### Matching the ionisation energy to a target across films with (001) faces

Task: among 12 films with (001) faces, find one with an ionisation energy of 5.6 eV ± 0.2 eV. Each candidate is calculated separately with r2SCAN in GPAW. Previous calculations provide the band gap for each candidate, shown in the table.

```
candidate    crystal structure    film  band gap (eV)
AlAs(001)                 Pa-3   3.5 Å          2.203
CaSe(001)            rock salt  14.7 Å          2.649
KHgSe(001)                C2/m  21.7 Å          1.068
Li4PH(001)              I4_1/a  12.1 Å          1.720
LuVO4(001)              I4_1/a   5.5 Å          3.355
SnSe(001)            rock salt   9.0 Å          0.415
InCl(001)                 Cmcm  20.3 Å          1.743
NaMgF3(001)               Pnma   5.3 Å          6.559
In2AsP(001)              P2_13   3.7 Å          2.040
BaSe(001)            rock salt  13.3 Å          2.305
TaVO5(001)              P2_1/m  12.4 Å          0.768
RbCl(001)            rock salt  13.4 Å          5.483
```

Earlier results for films with (001) faces show that those with a larger band gap mostly have a higher ionisation energy. This guides the choice of candidates. The first candidate is Li4PH(001), with an ionisation energy of 3.5 eV. The value falls short of the target, so the next candidate has a larger band gap. RbCl(001), at 5.483 eV, gives 6.3 eV. Since that is too high, LuVO4(001), with a smaller band gap of 3.355 eV, is next. Result: 7.8 eV. LuVO4(001) breaks the rule of thumb: its result lies further from the target, so more than the band gap plays a part. Since that is too high, InCl(001), with a smaller band gap of 1.743 eV, is next. Result: 5.0 eV. A straight line through the last two results puts the target at a band gap of about 2.088 eV. Nearest among the rest is In2AsP(001) (2.040 eV), which gives 5.6 eV. The crystal fits the target 5.6 eV. The search is finished.